GeO2 (rutile): vary thickness of a film with (100) faces until the electron affinity is 6.657 eV (tolerance 0.020 eV). Calculated with PBE using Quantum ESPRESSO. Runs are available only at 6.7, 11.2, 15.6 and 20.1 Å.

At 6.7 Å: 6.213 eV. Result of the first run is below the target. That run already sat at the limit of the range, so the search can only move one way. 15.6 Å gives 6.588 eV. Right direction, not far enough. Next at 20.1 Å: 6.670 eV. That meets the tolerance. No further runs needed.

Run list, in order of execution:

| thickness (Å) | electron affinity (eV) |
|---|---|
| 6.7 | 6.213 |
| 15.6 | 6.588 |
| 20.1 | 6.670 |